The question is which pressure brings the maximum zone-centre phonon frequency without LO shift of TiC (rock salt) to 581.13 cm⁻¹, within 2.00 cm⁻¹. Calculations with PBEsol in VASP answer it. The available settings are 0, 4, 8 and 12 GPa. No others can be run.

The first run, at 0 GPa, gives 539.34 cm⁻¹. The first setting lay at the edge of the range. The resulting value was too low. The search could only continue in one direction. It continued with 8 GPa. The value there is 568.15 cm⁻¹. A straight line through the last two results points to roughly 11.6 GPa. The next run uses 12 GPa, the nearest setting. It yields 581.44 cm⁻¹. This matches the target within the tolerance. The search ends here.